This entry looks for a band gap of 3.416 eV, to within 0.100 eV, among 10 crystals that contain scandium, calculating one candidate at a time with RPBE in SIESTA. Formation energies for each candidate, from earlier calculations:

\begin{tabular}{lrr}
\hline
candidate & structure & formation energy (eV/atom) \\
\hline
ScGeSbS4 & I-4m2 & -0.69 \\
CsScWMoO8 & P3m1 & -2.48 \\
LaYSc2O6 & R3 & -3.33 \\
ScGaO3 & R3m & -2.37 \\
ScAl2InO6 & R3 & -2.58 \\
KScHf2O6 & Amm2 & -3.03 \\
KScO2 & R-3m & -2.71 \\
Sc2GeTe4 & Cccm & -0.81 \\
LiScZrHfO6 & I-4 & -2.96 \\
ScAlN2 & I4\_1/amd & -1.48 \\
\hline
\end{tabular}

For crystals that contain scandium, past results show a higher formation energy usually together with a smaller band gap. Candidates are picked accordingly.

A first calculation on LiScZrHfO6 returns 2.987 eV. Too low. Next is LaYSc2O6, which has a lower formation energy (-3.33 eV/atom), giving 4.065 eV. A linear estimate from the last two results places the target near a formation energy of -3.11 eV/atom. The closest remaining candidate is KScHf2O6 (-3.03 eV/atom), which gives 3.355 eV. That matches the target within tolerance, and the search ends with this crystal.